Here the goal is an in-plane stress of -1.97 GPa for Zn6Hg2SeS7 (P3m1), within 0.20 GPa, and the setting to vary is biaxial strain in the (11-20) plane. All runs use SevenNet-0 in SevenNet. Runs were only possible at -2, -1, +1 and +2 %, so the answer is limited to those points.

A first run at +1 % yields 1.00 GPa. Given that more stretching needs more tensile stress and that the result is too high, -1 % is next. That run returned -0.99 GPa.

Drawing a straight line through the last two points puts the target near -2.0 %. At -2 %, the closest setting available, the result is -1.94 GPa. Close enough: the result is within tolerance, and three runs were needed in total.